Search over biaxial strain in the (0001) plane for a target mean nearest-neighbour distance in GaIn3Te4 (P3m1)

We look for the biaxial strain in the (0001) plane that gives GaIn3Te4 (P3m1) a mean nearest-neighbour distance of 2.7349 Å, to within 0.0009 Å, using r2SCAN+D3(BJ) in GPAW 26.7.0. The only settings we can calculate are -3, -2, -1 and 0 %.

We start at 0 % and get 2.7409 Å. The value so far is too high. Since stretching a crystal usually moves its atoms apart, the next run moves to -2 %, which gives 2.7282 Å. The linear estimate from the last two runs points to -0.9 %. We run at -1 %, the closest setting we have, and get 2.7345 Å. This meets the target of 2.7349 Å, so no further runs are needed.